**Number of layers at which PbO (Pbcm) attains the wanted minimum direct gap**

Sought is the number of layers at which PbO (Pbcm) has a minimum direct gap of 2.391 eV, within 0.030 eV. Calculations with PBE+D3(BJ) in SIESTA are used. Calculations can be carried out only at 1, 2, 3 and 4 layers.

Starting at 4 layers, the result is 2.293 eV.

With the end of the range already tried and found too low, the remaining settings all lay on one side. Of these, 3 layers was chosen next. It gave 2.379 eV.

The target of 2.391 eV is thus met within the tolerance, and the search is concluded after two runs.